Which of 10 crystals that contain tantalum has a Debye temperature of 195.6 K, within 20.0 K? The Debye temperature is calculated with SevenNet-l3i5 in SevenNet, one candidate at a time.

The table below lists the volume per atom of every candidate, taken from earlier calculations.

| candidate | structure | volume per atom (Å³) |
|---|---|---|
| Ta6Nb | C2/m | 18.3 |
| Mg4Ta2O9 | P3 | 11.4 |
| TaNbC | P3m1 | 14.2 |
| Na2TaNbO6 | Pm | 12.9 |
| Ta3Nb4VN8 | Cm | 10.8 |
| TaReSi2Pb2 | C2/m | 18.2 |
| SrTaNO2 | P4mm | 13.7 |
| TiTaWSi6 | P2 | 14.1 |
| ZrTaNb2N4 | P3m1 | 11.2 |
| TaW2N3 | P-6m2 | 10.4 |

Earlier results for crystals that contain tantalum show that those with a larger volume per atom mostly have a lower Debye temperature. This guides the choice.

We begin with ZrTaNb2N4. Its Debye temperature comes out as 582.7 K.

The value exceeds the target, which points to a crystal with a larger volume per atom. Ta6Nb has 18.3 Å³, and its calculation gives 143.9 K.

A linear estimate based on the last two results points to a volume per atom of about 17.5 Å³. We take TaReSi2Pb2, whose volume per atom of 18.2 Å³ is closest among those left, and get 227.9 K.

Across three runs, no crystal was found that meets the requirement. The reasoning is as follows: the rule and the results gathered so far point to a volume per atom between 18.2 Å³ and 18.3 Å³, but none of the candidates still untried has a value in that window. The closest result was obtained for TaReSi2Pb2, namely 227.9 K.